Tuning the lattice parameter a of Co2SiO4 (spinel) through the pressure

The aim is to find the pressure that brings the lattice parameter a of Co2SiO4 (spinel) to 8.192 Å within 0.007 Å. We calculate this with PET-OMat-S in UPET 0.3.1. We compute this quantity only at 0, 4, 8 and 12 GPa.

The first run, at 4 GPa, gives 8.141 Å.

The value so far is too low. Since pressure usually shortens the lattice parameters, the next run uses 0 GPa, which gives 8.196 Å.

This result lies within the tolerance, and the search ends.

The runs, interpolated, reach precisely 8.192 Å at approximately 0.29 GPa.